**Crystals that contain platinum: which one has the wanted density of states near the Fermi level**

This search covers 11 crystals that contain platinum. The goal is a density of states near the Fermi level of 0.72 states/eV per atom, within 0.04 states/eV per atom. Each candidate is calculated in turn with PBE in GPAW 26.7.0. For reference, the table gives the mean nearest-neighbour distance of all candidates. The numbers are from earlier calculations.

| candidate | structure | mean nearest-neighbour distance (Å) |
|---|---|---|
| Li2Pt | P6/mmm | 2.5166 |
| AlPt3 | Cu3Au type | 2.7721 |
| Al3NiPtIr | P4mm | 2.5753 |
| Pt4SiGe | C2/m | 2.4857 |
| CuAgPt | half-Heusler | 2.5571 |
| FeNi4Pd2Pt | P4mm | 2.5461 |
| AlPt | CsCl type | 2.6786 |
| CdPt5As | P4/mmm | 2.6287 |
| Co2PdPt | I4/mmm | 2.6619 |
| SrTiGa2Pt2 | Imm2 | 2.6886 |
| ZrPtGe2 | Pmn2_1 | 2.6135 |

For crystals that contain platinum, earlier data link mean nearest-neighbour distance and density of states near the Fermi level. A larger mean nearest-neighbour distance mostly comes with a higher density of states near the Fermi level. The search follows this link.

1. The first candidate is ZrPtGe2. Its density of states near the Fermi level comes out as 0.41 states/eV per atom.
2. The last result is too low. A larger mean nearest-neighbour distance should help, so SrTiGa2Pt2 (2.6886 Å) is calculated. It gives 0.69 states/eV per atom.

This crystal is the one that was searched for.